For ZnCdHgTe3 (Imm2), the minimum direct gap depends on thickness of a film with (010) faces. Which value gives 1.245 eV, within 0.040 eV? PBE calculations in CP2K 2026.2 decide. We may pick from 4.6, 6.9, 9.2 and 11.4 Å. No other setting can be run.

We start at 6.9 Å. The result is 1.343 eV.

Too high, then. With one run, the direction is not yet clear. We try 9.2 Å next and get 1.249 eV. The result matches 1.245 eV within the tolerance. We stop here.